Which of 11 crystals that contain indium has a minimum direct gap of 3.459 eV within 0.100 eV? Candidates calculated in turn with SCAN using VASP. Geometry from a prior relaxation with r2SCAN. Listed below: candidates and mean atomic mass (known beforehand).

| candidate | mean atomic mass (u) |
|---|---|
| In3As2P (Imm2) | 87.55 |
| ScInO3 (R-3) | 41.55 |
| InAgSe2 (I-42d) | 95.16 |
| AlIn3Sb2P2 (Amm2) | 84.61 |
| KInTeS (Pmm2) | 78.39 |
| In2Si2O7 (C2/m) | 36.16 |
| AlGa2In3As6 (Cm) | 80.03 |
| Sc2InN3 (P-3m1) | 41.13 |
| AlIn3P4 (Cm) | 61.92 |
| CuInS2 (I-42d) | 60.62 |
| AlIn3Cu4O8 (P2/m) | 47.10 |

Previous results for crystals that contain indium: higher mean atomic mass, mostly smaller minimum direct gap. Used to order the candidates. KInTeS first. Result 0.463 eV. This is too low, so the next candidate has a lower mean atomic mass: In2Si2O7, with 36.16 u. It gives 3.509 eV. This crystal fits. No further candidates checked.